I wanted to find the biaxial strain in the (010) plane at which W3MoS8 (Imm2) has a mean nearest-neighbour distance of 2.4044 Å (tolerance 0.0007 Å), so I ran VASP 6.6.1 with PBE+D3(BJ) at several settings. Runs are possible only at 0, +0.75, +1.5 and +2.25 %.

My first run, at +2.25 %, gave 2.4192 Å. The value so far was too high. Since stretching a crystal usually moves its atoms apart, I knew which side to go to, and the next run at +1.5 % gave 2.4141 Å. Following a straight line through the last two results, I expected the target near +0.07 %. So I tried 0 %, the nearest setting, and got 2.4044 Å. This is close enough to 2.4044 Å, and the search ended with that run.